For Li4I2O (single layer), the biaxial strain in its plane that gives a minimum direct gap of 4.64 eV, within 0.01 eV, is sought with PW91 calculations in FLEUR. All crystal structures had first been relaxed with PBEsol. Runs can be made at 0, +0.75, +1.5 and +2.25 % and at no other settings.

The search starts at +2.25 % and gets 4.51 eV. The first run used the extreme setting and gave a value that is too low, so only settings on one side remain. The next is +1.5 %, which gives 4.56 eV. A straight line through the last two runs reaches the target at about +0.30 %. The nearest available setting, 0 %, gives 4.64 eV. The result lies within tolerance, and the search is complete after three runs.